### Picking a crystal by its transverse speed of sound among crystals that contain aluminium

Which of these 13 crystals that contain aluminium has a transverse speed of sound of 5.074 km/s, within 0.100 km/s? We'll check them one by one, using PET-OMAD-S in UPET. The table below shows the mean nearest-neighbour distance for each candidate. We have these from earlier calculations.

| candidate | mean nearest-neighbour distance (Å) |
|---|---|
| TiAlWC (P6_3mc) | 2.26 |
| Al2BAsP2 (Imm2) | 2.13 |
| AlF3 (ReO3 type) | 1.81 |
| Al3SbAs2 (Imm2) | 2.49 |
| ZrHfAlN3 (I4mm) | 2.11 |
| Sc2AlN3 (I4/mmm) | 2.09 |
| Al2In3As5 (Imm2) | 2.52 |
| Al3Ga6InSb2P12 (C2) | 2.38 |
| Al3Ga2In2As7 (I-4m2) | 2.49 |
| YAlGaInN4 (Cm) | 1.98 |
| Nb6AlAs (Pm-3) | 2.63 |
| AlGaInP3 (P3m1) | 2.39 |
| Al2In4SbAs5 (Cm) | 2.54 |

Earlier results for crystals that contain aluminium show a pattern. Those with a larger mean nearest-neighbour distance mostly have a lower transverse speed of sound. We use that to pick the next candidate.

For ZrHfAlN3, the transverse speed of sound is 4.338 km/s. That's our starting point. Too low. So next we want a smaller mean nearest-neighbour distance. That's YAlGaInN4, at 1.98 Å. It gives 2.915 km/s. With YAlGaInN4 we drifted away from the target. So there's more to it than the mean nearest-neighbour distance. Let's continue. Since the result is below the target, we pick a crystal with a smaller mean nearest-neighbour distance, namely AlF3 (1.81 Å). It gives 5.030 km/s. That matches 5.074 km/s. This is the one. It took three runs.